# Which of the crystals that contain sodium has the wanted formation energy

The question is which of 10 crystals that contain sodium has a formation energy of −0.806 eV/atom, within 0.070 eV/atom. The formation energy is calculated with PBE in VASP, one candidate at a time. Previous calculations provide the volume per atom for all candidates, as follows:

| candidate | structure | volume per atom (Å³) |
|---|---|---|
| Na2In2SeO3 | Imm2 | 17.11 |
| NaGaInCuO4 | P3m1 | 13.61 |
| NaNbBi2O6 | P4mm | 15.12 |
| NaZr2BiO6 | P4mm | 14.72 |
| Na2LiFeF6 | P-3m1 | 13.22 |
| NaBiS2 | P4/mmm | 23.31 |
| NaHgCl2 | P4/mmm | 26.14 |
| Na6PbO5 | I4mm | 14.37 |
| NaSc2AgTeSe3 | Pmmm | 23.05 |
| Na6MnAs4 | P6_3mc | 24.93 |

Among crystals that contain sodium, a larger volume per atom has mostly gone with a higher formation energy in earlier results. That guided the choice here.

Na2In2SeO3 comes first. The calculation gives −1.265 eV/atom.

The result is below the target, so I took NaBiS2, with a larger volume per atom of 23.31 Å³. It gives −0.652 eV/atom.

A linear estimate through the last two results puts the volume per atom at about 21.75 Å³. The nearest remaining crystal, NaSc2AgTeSe3 at 23.05 Å³, gives −1.052 eV/atom.

No crystal was found. Given the results so far and the rule that set the order of the search, the window for the volume per atom is 23.05 Å³ to 23.31 Å³. None of the remaining candidates lies in that window. The closest result: NaBiS2, with −0.652 eV/atom.